ZnO (wurtzite): adjusting strain along [11-20] under uniaxial stress to reach a given maximum zone-centre phonon frequency without LO shift

The task in this entry is to find the strain along [11-20] under uniaxial stress at which the maximum zone-centre phonon frequency without LO shift of ZnO (wurtzite) comes to 532.15 cm⁻¹, with a tolerance of 0.40 cm⁻¹. I use PBEsol in the unnamed plane-wave code. I can only run calculations at the following settings: -1.5, -0.75, 0, +0.75 and +1.5 %.

Beginning with 0 %, I get 530.25 cm⁻¹. That is too low, and one run does not show which way to go, so I make a second run at −0.75 %. It gives 532.34 cm⁻¹. The result falls inside the tolerance, and I stop the search at this point.